Target: a band gap of 1.2 eV, within 0.2 eV, among 11 crystals of three elements. Each candidate is calculated separately with GLLB-SC in GPAW 26.7.0. The geometries used here were relaxed with PBE first.

Each candidate's mean atomic mass is already available. The list:

```
candidate  structure  mean atomic mass (u)
GeSnO4        P2_1/c                  42.6
GaInN2            Cm                  53.1
Al7InN8           Pm                  26.0
In4AsP3         Amm2                  78.4
Mg3Te2Se      P6_3mc                  67.8
Rb2TeBr6       Fm-3m                  86.4
HfSi7C8         P3m1                  29.4
AlB2N3            Cm                  15.1
SiGe2Sn        I-42d                  73.0
Si2SnO6         C222                  30.1
CsClO4         F-43m                  38.7
```

The choice leans on earlier results for crystals of three elements, where a higher mean atomic mass has mostly meant a smaller band gap.

First candidate: AlB2N3. Its band gap comes out at 5.2 eV. Too high. Going to a higher mean atomic mass, I picked GaInN2 (53.1 u), which gives 1.1 eV. That matches the target of 1.2 eV, and the search is done after two runs.